For WC (R3m), the volume per atom should reach 10.11 Å³, give or take 0.02 Å³. The setting varied is the biaxial strain in the (0001) plane, and each run uses rev-vdW-DF2 in Quantum ESPRESSO 7.5. Runs are available only at the following settings: -3.6, -2.4, -1.2 and 0 %.

The first run, at 0 %, gives 10.45 Å³. Going to -2.4 % is the natural next step, because the value is too high and stretching a crystal usually gives it more volume. The run at -2.4 % gives 10.12 Å³. The result lies within the tolerance, and the search is finished.